Which pressure gives MgGaAgPt (F-43m) a volume per atom of 15.407 Å³, within 0.040 Å³, is the question here, and calculations with PBEsol in Quantum ESPRESSO settle it. We restrict the runs to 0, 2, 4 and 8 GPa, and no intermediate settings are computed.

The search starts at 0 GPa, where the result is 15.873 Å³.

The search now has a value that is too high. Because pressure lowers the volume per atom, it turns to 4 GPa, and this run produces 15.412 Å³. This is within the tolerance of the target value, so the search ends.